## The maximum atomic spin moment across crystals that contain europium and the search for a desired value

There are 8 crystals that contain europium to choose from, and the aim is a maximum atomic spin moment of 6.62 μB, within 0.01 μB. Each candidate's maximum atomic spin moment is computed separately at the PBE level in VASP. The mean nearest-neighbour distance of every candidate is already known from previous calculations. The values are as follows.

```
candidate         structure  mean nearest-neighbour distance (Å)
EuZnAlP2             P2_1/m                                 2.53
EuTa2O6              P4/mmm                                 2.06
EuZnAlP2               P3m1                                 2.54
Eu3FeO                Pm-3m                                 2.67
RbEuCl3    cubic perovskite                                 3.05
EuCd2Sb2              P-3m1                                 3.00
EuAl2Si2              P-3m1                                 2.63
EuZnAlP2               P2/m                                 2.54
```

The choice is guided by earlier results for crystals that contain europium, in which the maximum atomic spin moment is mostly larger where the mean nearest-neighbour distance is larger.

1. First in line is EuZnAlP2 (P3m1), with a calculated maximum atomic spin moment of 6.54 μB.
2. This is too low, so a crystal with a larger mean nearest-neighbour distance is taken next: EuCd2Sb2, whose mean nearest-neighbour distance is 3.00 Å. It gives 6.62 μB.

The target of 6.62 μB is matched to within the tolerance, and the search among the crystals stops here.